The aim is to find the strain along [001] under uniaxial stress at which the Fermi velocity of Ir2RuW (Pmm2) reaches 4.99 ×10⁵ m/s, within 0.01 ×10⁵ m/s, using PBE calculations in FLEUR. Before these calculations, all structures were relaxed with PBEsol. The available settings are -1, 0, +1 and +2 %, and runs at settings in between are not possible.

At 0 %, the first result is 5.03 ×10⁵ m/s. As the value is above the target and the direction is not yet known, a run at +1 % follows. The result is 5.08 ×10⁵ m/s. A straight line through the last two runs reaches the target at about -0.8 %. The nearest available setting is -1 %, which gives 4.98 ×10⁵ m/s. Here the result falls within the tolerance around the target 4.99 ×10⁵ m/s, and the search ends.